This search covers 11 crystals of space group Cmcm. The target maximum zone-centre phonon frequency without LO shift is 480.9 cm⁻¹, with a tolerance of 30.0 cm⁻¹. One candidate at a time is calculated with r2SCAN, using the unnamed code.

The following table lists the mean nearest-neighbour distance of the candidates. Each value is taken from earlier calculations.

```
candidate  mean nearest-neighbour distance (Å)
VSi2                                      2.45
Zr3N2O3                                   2.11
CaTeO4                                    1.90
RbBF4                                     1.64
BaSe3                                     2.60
ThRbCuS3                                  2.59
InI                                       3.22
VGa                                       2.53
MgSeO4                                    1.70
BaMgSO                                    2.32
InBr                                      2.99
```

We use a rule from earlier results for crystals of space group Cmcm. In these crystals, the maximum zone-centre phonon frequency without LO shift mostly falls as the mean nearest-neighbour distance rises. So a larger mean nearest-neighbour distance points to a lower maximum zone-centre phonon frequency without LO shift.

We start with ThRbCuS3. The calculation gives 340.0 cm⁻¹.

Since the result is too low, the next candidate has a smaller mean nearest-neighbour distance. It is VSi2, whose mean nearest-neighbour distance is 2.45 Å. The calculation gives 463.8 cm⁻¹.

This is within the tolerance of the target. This crystal is the one we were looking for.